Calculations with PBEsol in VASP were used to find the pressure at which the mean nearest-neighbour distance of ZnO (zinc blende) is 1.9561 Å, within 0.0020 Å. There are no runs outside 0, 1.5, 3 and 6 GPa, so intermediate settings cannot be checked.

A first run at 0 GPa yields 1.9739 Å.

The last value is too high, and pressure usually brings the atoms closer together. The next setting is therefore 1.5 GPa, with a result of 1.9673 Å.

The last two runs, joined by a straight line, reach the target at roughly 4.0 GPa. At 3 GPa, the nearest possible setting, the result is 1.9610 Å.

That step went the right way but not far enough, so next is 6 GPa: 1.9492 Å.

Neither 3 GPa nor 6 GPa gets within the tolerance, although the two are neighbours and their results enclose 1.9561 Å. Closest: 3 GPa (1.9610 Å). If the value varied linearly between them, the target would be reached at about 4.2 GPa.